### Setting the band gap of ZnGeO3 (R3c) by variation of strain along [11-20] under uniaxial stress

The question addressed was at what strain along [11-20] under uniaxial stress the band gap of ZnGeO3 (R3c) would be 3.704 eV, with a tolerance of 0.005 eV. It was answered by a series of HSE06 calculations in VASP. The atomic positions and cell shapes were taken from an earlier relaxation with r2SCAN. Runs were possible only at the following settings: -2, -1, 0, +1 and +2 %.

A first calculation was carried out at 0 % and gave 3.683 eV. The result fell short of the target. With only one run, the direction of change was not yet known, so a further run was made at -2 %, which gave 3.713 eV. The last two results, joined by a straight line, pointed to roughly -1.4 %. Since -1 % was the nearest available setting, the run was made there, giving 3.701 eV. The value was within the tolerance, so the search concluded after three runs.